The aim is the strain along [001] under uniaxial stress at which HfN (rock salt) has a density of 13.983 g/cm³ (tolerance 0.010 g/cm³). Runs were done with PBE in VASP. The setting can only take the values -3, -2, -1 and 0 %.

First run, at -1 %: 13.808 g/cm³. Current result: too low. Stretching a crystal usually lowers its density, so the correction points one way, and -3 % is the next run. It gives 13.978 g/cm³. That is within the tolerance of the target, so the search stops here after two runs.